At which strain along [100] under uniaxial stress does the volume per atom of MgSiO3 (P2_1/c) come to 10.84 Å³, within a tolerance of 0.01 Å³? Calculations with PET-OMat-S, carried out in UPET 0.3.1, are used to answer this. Runs were possible at 0, +1.2, +2.4 and +3.6 % only, and the discussion below is confined to these settings.

Beginning at 0 %, the first run returns 10.81 Å³.

At +2.4 %, the calculation gives 10.90 Å³. This setting was selected because the preceding value was too low and because stretching a crystal usually gives it more volume.

From the last two runs, a linear estimate gives about +0.8 %. Of the available settings, +1.2 % lies closest, and it yields 10.84 Å³.

The result agrees with the target of 10.84 Å³ to within the tolerance, so no further runs are required.